### Which biaxial strain in the (0001) plane gives BN (P6_3/mmc) the wanted band gap

I looked for the biaxial strain in the (0001) plane that brings the band gap of BN (P6_3/mmc) to 5.10 eV, within 0.02 eV, using HSE06@PBE in GPAW and trying one setting after another. I should add that the structures used here had already been relaxed with rev-vdW-DF2. The settings open to us are -4.5, -3, -1.5 and 0 %, and no other values can be run.

The first setting was 0 %, with a result of 4.84 eV. With the first run at the very end of the range and its value too low, there was just one direction left to go. −3 % came next and gave 5.09 eV. Since this lies within the tolerance, the search was complete after two runs.